# Finding the right strain along [001] under uniaxial stress for a target volume per atom of ZrHfTi2O8 (Pm)

The question here: at what strain along [001] under uniaxial stress does the volume per atom of ZrHfTi2O8 (Pm) reach 18.705 Å³, within 0.006 Å³? We answer it with PBEsol calculations in VASP. In this set of calculations, runs are possible at -2, -1, 0, +1 and +2 % and nowhere in between.

At 0 %, the first result is 18.678 Å³. The current value is too low. From physics, stretching a crystal usually gives it more volume, so the search moves on to +1 %. The result is 18.706 Å³. This lands close enough to 18.705 Å³, and we stop.